We look for the share of As replaced by P that gives TaAs (I4_1md) a lattice parameter c of 11.462 Å, within 0.020 Å. Each run is a PET-OMAD-S calculation in UPET 0.3.1. You can run the calculation at 0, 25, 50, 75 and 100 %, but at no other setting.

Run 1 is at 0 %. We get 11.584 Å. The first run used the setting at one end of the range, and its value is too high. Only settings on one side are left. The next run uses 25 %. It gives 11.525 Å. We draw a straight line through the last two results. It meets the target at about 52 %. We run at 50 %, the closest setting we have, and get 11.449 Å. This lies within the tolerance. The search took three runs.